## Screening crystals that contain indium by effective electron mass

Our goal is an effective electron mass of 0.196 mₑ, within 0.009 mₑ, among 11 crystals that contain indium. We compute the effective electron mass of one candidate after another with LDA in SIESTA. Before these calculations, we relax the crystal structures with r2SCAN. The table lists the band gap of every candidate, taken from earlier calculations.

| candidate | structure | band gap (eV) |
|---|---|---|
| AlGa6InN8 | Cm | 1.7 |
| ScInO3 | P6_3/mmc | 2.1 |
| AlGa2InO6 | Cm | 2.0 |
| Y6ScInN8 | P2/m | 0.4 |
| GaInP2 | Amm2 | 0.9 |
| ScGa2In3N6 | C2 | 0.9 |
| Y2ScInN4 | Cccm | 0.7 |
| Ba2YInSe5 | Cmc2_1 | 1.1 |
| NaIn2AgSe4 | I-4 | 0.6 |
| Sc2AlInO6 | R3 | 3.8 |
| GaInTeS2 | Imm2 | 1.7 |

Earlier results on crystals that contain indium point to a trend: where the band gap is larger, the effective electron mass is mostly larger. This trend guides the choice.

We start with GaInTeS2, whose effective electron mass comes out at 0.225 mₑ.

Since the value lies above the target, we move to a smaller band gap and take Ba2YInSe5, at 1.1 eV. It yields 0.195 mₑ.

The result lies within the tolerance of the target, which makes this the crystal we seek.